Which of 8 sheets that contain arsenic has an electron affinity of 4.7 eV, within 0.1 eV? The electron affinity is calculated for one candidate at a time, with r2SCAN in VASP. The structures used here come from an earlier relaxation with PBEsol.

Earlier calculations give the band gap for every candidate, as shown in the table.

| candidate | band gap (eV) |
|---|---|
| AsP | 0.78 |
| CdSnAs2S6 | 1.35 |
| SbAsTe2Se | 0.92 |
| Sb2As2Te5S | 0.56 |
| As4Se5S | 0.94 |
| As2Se3 | 1.65 |
| As2S3 | 2.26 |
| As4Te3S3 | 0.23 |

Within sheets that contain arsenic, those with a larger band gap have mostly shown a smaller electron affinity in earlier results, and this guides the search. The search begins with SbAsTe2Se. Its electron affinity is 4.0 eV. The value falls short of the target, so the next choice is As4Te3S3, whose band gap is smaller at 0.23 eV. Its result is 4.6 eV. With this result, the search has found its crystal after two runs.